This search looks for the biaxial strain in the (001) plane that brings the in-plane stress of Zr3HfO8 (Amm2) to -4.083 GPa, within 0.800 GPa, using MACE-MPA-0+D3(BJ) in MACE 0.3.16. The settings open to us are limited to -1.5, -0.75, +0.75 and +1.5 %.

A first calculation at +1.5 % yields 7.751 GPa.

Current result too high, and more stretching needs more tensile stress, so the search moves to +0.75 %. Result: 3.958 GPa.

A straight line through the last two runs reaches the target at about -0.84 %. The nearest available setting is -0.75 %, which gives -4.127 GPa.

The search ends with this run, as the result lies within the tolerance.

Full run list, in order:

```
strain (%)  in-plane stress (GPa)
1.5                         7.751
0.75                        3.958
-0.75                      -4.127
```